At what biaxial strain in the (001) plane does MnGa4 (Im-3m) have a mean nearest-neighbour distance of 2.454 Å, within 0.002 Å? PET-OMat-S runs in UPET 0.3.1 are used to find out. Runs are possible only at 0, +1.2, +2.4 and +3.6 %.

At 0 %, the first result is 2.430 Å. The value so far is too low. Since stretching a crystal usually moves its atoms apart, the next setting is +1.2 %. It gives 2.441 Å. By a linear estimate, the target lies near +2.6 %. The next run uses the nearest setting, +2.4 %, and returns 2.454 Å. Here the search ends, since the result is within the tolerance.